The task was to find which of 8 crystals that contain niobium had a density of states near the Fermi level of 1.4 states/eV per atom, within 0.1 states/eV per atom. The density of states near the Fermi level was calculated with revPBE in PySCF 2.15.1 for one candidate at a time. All structures used here had first been relaxed with PBEsol. The following table lists the mean atomic mass, already known for each candidate.

```
candidate	structure	mean atomic mass (u)
TaNbN2	Pmm2	75.5
NbC	rock salt	52.5
NbVN2	Pmm2	43.0
NbRuN2	Pmm2	55.5
Nb3Au	Pm-3n	118.9
TiNbRuMo	F-43m	84.4
Nb3Ga	Pm-3n	87.1
Nb3W	Pmma	115.6
```

Among crystals that contain niobium, earlier results indicated that the density of states near the Fermi level was mostly higher where the mean atomic mass was higher. The search was guided by this.

The search began with NbRuN2. Its density of states near the Fermi level was calculated as 0.5 states/eV per atom.

The result was below the target, and we moved to a higher mean atomic mass with Nb3W (115.6 u), which gave 1.0 states/eV per atom.

Because the last result was too low, Nb3Au, with a higher mean atomic mass of 118.9 u, was calculated next and gave 1.4 states/eV per atom.

This was the crystal in question, found after three runs.